I want the pressure at which CoAgPtRu (Pmmm) has a lattice parameter c of 3.9235 Å, to within 0.0020 Å. The runs are PBEsol calculations in VASP 6.6.1. The settings available to me are 0, 1.5, 3 and 4.5 GPa, and no others.

Starting point: 1.5 GPa, giving 3.9103 Å. The last result is too low, and pressure usually shortens the lattice parameters. I therefore chose 0 GPa as the next setting. Result: 3.9241 Å. This is close enough to 3.9235 Å, and the search ends.